For ZnSiN2 (R-3m), the strain along [0001] under uniaxial stress was sought at which the lattice thermal conductivity at 300 K equalled 11.0 W/(m K) to within 0.1 W/(m K). The lattice thermal conductivity at 300 K was calculated with PBEsol using VASP. The calculations were restricted to 0, +0.8, +1.6 and +2.4 %, and no other settings were available.

The first run, at 0 %, gave 12.5 W/(m K).

Because the opening run sat at an extreme of the range and its result exceeded the target, the search continued from the one side left open. Setting +0.8 % was tried next and yielded 11.8 W/(m K).

A straight line through the last two results reached the target at about +1.71 %. The nearest available setting was +1.6 %, which gave 11.0 W/(m K).

As this was within the tolerance, the search stopped at that point.